Search over strain along [010] under uniaxial stress for a specified density of NiPtSiGe (P2_1/m)

Target for this series: a density of 10.22 g/cm³ for NiPtSiGe (P2_1/m), within 0.01 g/cm³, by adjusting the strain along [010] under uniaxial stress. Calculations are done with PET-MAD-S 1.6 in UPET 0.3.1. No settings other than -1.5, 0, +1.5 and +3 % could be computed in this series.

Starting at +1.5 %, the calculation yielded 10.27 g/cm³.

Given that stretching a crystal usually lowers its density, a value that is too high indicates on which side the next setting should lie. Accordingly, +3 % was chosen and gave 10.22 g/cm³. The result agrees with the target of 10.22 g/cm³ within the tolerance, so no further runs are needed. The search took two runs.